## Setting the share of Li replaced by Na so that LiCl (rock salt) has the required longitudinal speed of sound

We seek the share of Li replaced by Na at which LiCl (rock salt) has a longitudinal speed of sound of 4.6 km/s (tolerance 0.1 km/s). The longitudinal speed of sound is calculated with PBEsol, using VASP. Calculations can only be run at the following settings: 0, 25, 50, 75 and 100 %.

At 50 % the result is 5.0 km/s.

Too high, but the direction cannot be judged from one point. A second run at 25 % gives 5.3 km/s.

A straight line through the last two runs reaches the target at about 83 %. The nearest available setting is 75 %, which gives 4.8 km/s.

A straight line through the two latest results meets the target near 95 %, so the next run is at 100 %: 4.6 km/s.

That is close enough to the target, so we stop here.